Which pressure gives Sn2Se3S (P-3m1) a volume per atom of 24.6 Å³, within 0.1 Å³? Runs with r2SCAN+D3(BJ) in VASP 6.6.1 settle the question. Calculations are available only at the following settings: 0, 0.5, 1 and 1.5 GPa.

Starting at 0 GPa, the value comes out as 25.4 Å³. Because pressure lowers the volume per atom and the value so far is too high, 0.5 GPa is the setting to try next. It gives 25.0 Å³. A linear estimate from the last two runs points to about 1.00 GPa. The closest setting available is 1 GPa, which gives 24.6 Å³. The value falls inside the tolerance around the target, 24.6 Å³, and the search ends.

The table lists each of these runs in sequence.

\begin{tabular}{lr}
\hline
pressure (GPa) & volume per atom (Å³) \\
\hline
0 & 25.4 \\
0.5 & 25.0 \\
1 & 24.6 \\
\hline
\end{tabular}